Problem: find the share of Ga replaced by Al at which the distance to the site's neighbours of ZrGa3 (I4/mmm) reaches 2.9272 Å within 0.0004 Å. The distance to the site's neighbours is calculated with PBE in VASP 6.6.1. Runs can be performed at 0, 3.7, 6.67 and 16.67 %, and at no other setting.

A first calculation at 16.67 % returns 2.9260 Å.

With 6.67 %, the next run gives 2.9272 Å. This setting was chosen because the first run, made at the outermost available setting, gave a value below the target, which leaves settings on one side only. The deviation from 2.9272 Å is within the tolerance. The search is complete after two runs.